The Drude plasma energy of TiRu (CsCl type) should come to 5.32 eV, within 0.01 eV. Calculations in VASP 6.6.1 with LDA show at which pressure this happens. Runs are possible only at 0, 1.5, 3 and 4.5 GPa.

We start at 0 GPa and get 5.20 eV. The opening run takes an extreme setting. Its value comes out too low, so only the settings on one side stay in play. Next is 1.5 GPa, which gives 5.24 eV. A linear estimate places the target at about 4.5 GPa. Since 4.5 GPa is the nearest available setting, the next run uses it and gives 5.32 eV. This lies within the tolerance, so the search ends after three runs.